### Screening of crystals of space group R3m for a target minimum direct gap

Sought: which of 14 crystals of space group R3m has a minimum direct gap of 0.9 eV, within 0.1 eV. The minimum direct gap is calculated with HSEsol in VASP, one candidate at a time. The geometries used here come from an earlier relaxation with PBE.

The candidates, with their known mean atomic mass:

| candidate | mean atomic mass (u) |
|---|---|
| AlIn4P5 | 64.1 |
| Sn4SeS7 | 64.9 |
| SrTiO3 | 36.7 |
| ZrTiSn2O6 | 47.3 |
| GaInSbAs | 95.3 |
| CuAgBr2 | 82.8 |
| ZnCd4TeSe4 | 95.9 |
| GaSbN2 | 54.9 |
| B2PN | 16.7 |
| Cs4PbTeC | 125.5 |
| TiSnPb2O6 | 67.7 |
| Hg2Pb3Se2S3 | 127.7 |
| Al5As4P | 46.6 |
| GeTe | 100.1 |

Earlier results for crystals of space group R3m show that those with a higher mean atomic mass mostly have a smaller minimum direct gap. This was used to guide the choice. The first candidate is AlIn4P5, with a minimum direct gap of 1.5 eV. The value lies above the target. A higher mean atomic mass is therefore sought, and CuAgBr2, at 82.8 u, gives 1.9 eV. For CuAgBr2, the result went the wrong way, contrary to expectation from the mean atomic mass. Other factors evidently play a part. The search is continued. To bring the result down, GeTe is calculated next, with a higher mean atomic mass of 100.1 u. It gives 1.1 eV. Too high. Next comes Cs4PbTeC, whose mean atomic mass is higher (125.5 u). Result: 1.8 eV. The rule of thumb fails for Cs4PbTeC: its result lies further from the target. The mean atomic mass therefore does not decide alone. More candidates follow. To bring the result down, Hg2Pb3Se2S3 is calculated next, with a higher mean atomic mass of 127.7 u. It gives 0.9 eV. The crystal sought has been found.